**Controlling the density of Cu4O3 (I4_1/amd) with the biaxial strain in the (001) plane: a worked exercise**

The density of Cu4O3 (I4_1/amd) depends on the biaxial strain in the (001) plane. We look for the biaxial strain in the (001) plane at which it equals 6.046 g/cm³, within 0.010 g/cm³. All runs use PBE in VASP. Only the settings -4.5, -3, -1.5 and 0 % are available for the calculations.

Start with a run at 0 %. This gives 5.768 g/cm³. We have a value that is too low. It is known that stretching a crystal usually lowers its density. That points the search toward −3 %. With −3 % we obtain 5.945 g/cm³. A linear estimate from the last two runs gives about −4.7 %. The nearest setting we can use is −4.5 %. There the value is 6.040 g/cm³. The tolerance is met. The search took three runs.